This section determines the pressure at which the volume per atom of MgCu2 (cubic Laves) equals 13.897 Å³ to within 0.070 Å³, using PBEsol calculations in VASP. The available runs are restricted to 0, 5, 10 and 15 GPa, and no intermediate settings can be computed.

Starting at 10 GPa, the calculation returns 12.871 Å³. The current value is too low. It is known that pressure lowers the volume per atom. The search therefore moves to 5 GPa, which yields 13.348 Å³. From a linear estimate based on the last two runs, the target lies at about -0.8 GPa. The next run is therefore made at 0 GPa, the nearest available setting, and gives 13.937 Å³. Since this is within the tolerance, the search terminates here, having required three runs.

A complete record of the runs described above, in the order in which they were made, is given in the following table.

```
pressure (GPa),volume per atom (Å³)
10,12.871
5,13.348
0,13.937
```